**ZnTe (zinc blende): matching a target minimum direct gap through the biaxial strain in the (001) plane**

We searched for the biaxial strain in the (001) plane at which ZnTe (zinc blende) had a minimum direct gap of 1.08 eV, allowing a deviation of 0.01 eV. All runs used PBEsol in FLEUR MaX-R8.1. We restricted ourselves to 0, +0.8, +1.6 and +2.4 %, because no calculations could be carried out at any other setting.

We began with a run at 0 %, which gave 1.23 eV. We had started at one end of the range, and the result there was already too high. Because no setting lay further out on that side, the search could only continue in the other direction. The next run used +0.8 % and returned 1.16 eV. A linear estimate from the last two runs put the target near +1.71 %. We used +1.6 %, the closest setting we could take, and obtained 1.08 eV. That result fell within the tolerance of the target, and we ended the search after three runs.

To review the procedure, the table below shows every run in the order in which it was performed.

<table>
<tr><th>strain (%)</th><th>minimum direct gap (eV)</th></tr>
<tr><td>0</td><td>1.23</td></tr>
<tr><td>0.8</td><td>1.16</td></tr>
<tr><td>1.6</td><td>1.08</td></tr>
</table>